This study identifies, by calculation, the biaxial strain in the (0001) plane required for the density of Hf4Al2CN (P-3m1) to equal 10.431 g/cm³ within 0.020 g/cm³. All runs use PBE as implemented in Quantum ESPRESSO. No settings other than -2.4, -1.6, -0.8 and 0 % were included in the calculations.

The search begins at 0 %, where the value is 10.126 g/cm³. The result to date is too low. It is established that stretching a crystal usually lowers its density, so the search continues with -1.6 %, for which a value of 10.328 g/cm³ is obtained. A linear estimate from the two latest runs gives approximately -2.42 %. Running at the nearest available setting, -2.4 %, yields 10.442 g/cm³. The target is reproduced within the tolerance, and the search terminates at this point.

The table below collects every run reported here, in the sequence in which it was performed.

| strain (%) | density (g/cm³) |
|---|---|
| 0 | 10.126 |
| -1.6 | 10.328 |
| -2.4 | 10.442 |